Search among point defects in crystals that contain arsenic for a target change in volume per atom

Target: a change in volume per atom of -0.54 %, within 0.04 %. Candidates: 8 point defects in crystals that contain arsenic. Each is calculated with LDA in VASP 6.6.1, one at a time.

The following table gives the distance to the site's neighbours of every candidate. The values come from earlier calculations.

| candidate | crystal structure | defect | mean distance to neighbours (Å) |
|---|---|---|---|
| Al4InSbAs4 | Imm2 | Si-doped, cell of 30 atoms | 2.51 |
| Ta2Nb2AsP3 | C2 | W-doped, cell of 32 atoms | 2.51 |
| AlB3As2P2 | R3m | Ge-doped, cell of 32 atoms | 2.06 |
| Ga2AsP | Pm | C-doped, cell of 24 atoms | 2.02 |
| GaIn5As3N3 | P31m | P-doped, cell of 36 atoms | 2.43 |
| AlIn2Sb2As | Imm2 | Hg-doped, cell of 30 atoms | 2.69 |
| Ga3As2N | P3m1 | Si-doped, cell of 24 atoms | 2.32 |
| Cd2AsBr | R3m | Ga-doped, cell of 28 atoms | 2.39 |

The choice is guided by earlier results for point defects in crystals that contain arsenic. In these, the change in volume per atom is mostly larger where the distance to the site's neighbours is larger.

Ga-doped Cd2AsBr is calculated first. The change in volume per atom is -1.15 %. To bring the value up, a crystal with a larger distance to the site's neighbours is chosen. This is Si-doped Al4InSbAs4 (2.51 Å), which gives -0.24 %. The result exceeds the target. We move to P-doped GaIn5As3N3, with a smaller distance to the site's neighbours of 2.43 Å, and get -0.57 %. This crystal is the one that was looked for.